## Screening crystals with the half-Heusler structure for a chosen minimum optical phonon frequency

Out of 9 crystals with the half-Heusler structure, we wanted the one whose minimum optical phonon frequency is 172.1 cm⁻¹, give or take 6.0 cm⁻¹. Each candidate was calculated in turn with PET-OMat-S+D3(BJ), using UPET 0.3.1.

Here is the volume per atom of each candidate, taken from earlier calculations:

<table>
<tr><th>candidate</th><th>volume per atom (Å³)</th></tr>
<tr><td>LiZnP</td><td>14.95</td></tr>
<tr><td>NbRuBi</td><td>20.45</td></tr>
<tr><td>HfPtSi</td><td>18.36</td></tr>
<tr><td>YNiBi</td><td>21.86</td></tr>
<tr><td>TiPdGe</td><td>17.04</td></tr>
<tr><td>LiMgP</td><td>17.12</td></tr>
<tr><td>TiNiSn</td><td>16.87</td></tr>
<tr><td>LiZnN</td><td>9.52</td></tr>
<tr><td>LuNiP</td><td>16.05</td></tr>
</table>

Among crystals with the half-Heusler structure, a larger volume per atom has mostly gone with a lower minimum optical phonon frequency in earlier results. I used that to guide the choice.

1. Starting with LiMgP, the calculated minimum optical phonon frequency is 322.1 cm⁻¹.
2. That is too high, so the next candidate should have a larger volume per atom: YNiBi, with a volume per atom of 21.86 Å³. It gives 154.0 cm⁻¹.
3. From a linear estimate based on the last two results, a volume per atom of about 21.35 Å³ is needed. Among the remaining crystals NbRuBi, at 20.45 Å³, is nearest to that. It gives 162.9 cm⁻¹.
4. A linear estimate from the last two runs gives a volume per atom of roughly 18.99 Å³. The nearest crystal still available is HfPtSi (18.36 Å³), with a result of 186.9 cm⁻¹.

So the search ends here with no hit. It is worth seeing how that conclusion is reached. The results and the guiding rule together say the wanted crystal should have a volume per atom between 18.36 Å³ and 20.45 Å³, and when I checked the candidates we had not run yet, none of them fell between those values. The closest result was NbRuBi's, at 162.9 cm⁻¹.